I looked for the strain along [0001] under uniaxial stress at which the volume per atom of Zn2TeS (R3m) comes to 24.25 Å³, within 0.01 Å³, using PBE+U in VASP 6.6.1. Settings other than -1.5, -1, -0.5 and 0 % cannot be run.

The first run, at -1.5 %, gives 24.18 Å³.
The value so far is too low. Since stretching a crystal usually gives it more volume, the next run was -1 %, which gave 24.25 Å³.
That is close enough to 24.25 Å³, so no further runs are needed.